To find a lattice parameter a of 6.07 Å, within 0.08 Å, among 13 crystals with the zinc-blende structure, we evaluate the candidates one at a time with RPBE in the unnamed code.

We already know the mean atomic mass of every candidate and list it below.

```
candidate  mean atomic mass (u)
AlAs                         51
BAs                          43
GaN                          42
AlP                          29
InP                          73
MgS                          28
AlN                          20
ZnSe                         72
BeSe                         44
SnS                          75
CdTe                        120
GaAs                         72
CdS                          72
```

The search draws on a trend among crystals with the zinc-blende structure: in earlier results, those with a higher mean atomic mass mostly show a larger lattice parameter a. A calculation for AlP, the first candidate, yields 5.54 Å. To raise the result, the next candidate is AlAs, whose mean atomic mass of 51 u is higher. It gives 5.77 Å. From the last two results, a linear estimate places the target at a mean atomic mass of about 80 u. We choose SnS, whose mean atomic mass of 75 u is nearest, and obtain 6.61 Å. Since the value is too high, the search moves to ZnSe, whose mean atomic mass is lower at 72 u. Its result is 5.81 Å. That is too low, so the next candidate has a higher mean atomic mass: InP, at 73 u. It gives 6.02 Å. This matches the target of 6.07 Å, and the search stops after five runs.